I looked for the strain along [010] under uniaxial stress at which the uniaxial stress of WMoSe3S (Pm) hits −1.533 GPa (tolerance 0.300 GPa), using r2SCAN+D3(BJ) in VASP. Runs are only available at -1.6, -0.8, +0.8 and +1.6 %.

First run at −1.6 %, result −3.330 GPa.

So far the result is too low. Because more stretching needs more tensile stress, the setting moves to −0.8 %, which gives −1.613 GPa. −0.8 % does it, with −1.613 GPa against the target of −1.533 GPa. Total: two runs.